Search over share of P replaced by As for LuScP2 (P4/mmm): the lattice parameter a should come to 3.96 Å within 0.01 Å. Calculations: PBE, VASP 6.6.1. The available settings are 0, 25, 50, 75 and 100 %, and no runs can be made at other values.

Run 1 at 0 % yields 3.84 Å. First run at an extreme setting: the value is too low. All remaining settings lie on one side of it. Next is 25 %, with a result of 3.87 Å. The last two points put the target near 100 % on a straight line. Run at 100 %, the nearest available, gives 3.96 Å. This meets the target within the tolerance, and no further runs are needed.